At which biaxial strain in the (100) plane does the band gap of GeSnO4 (P2_1/c) come to 0.682 eV, within 0.010 eV? Calculations with PBE in GPAW 26.7.0 answer this. Runs can only be set up at the following settings: -1.5, -0.75, 0, +0.75 and +1.5 %.

At 0 %, the first run gives 0.740 eV. With the result above the target and only one run done, the direction is unclear. A run at -0.75 % gives 0.799 eV.

Drawing a straight line through the last two results gives an estimate of about +0.74 %. We run at +0.75 %, the nearest available setting, and get 0.686 eV. This result lies within the tolerance, and the search ends here.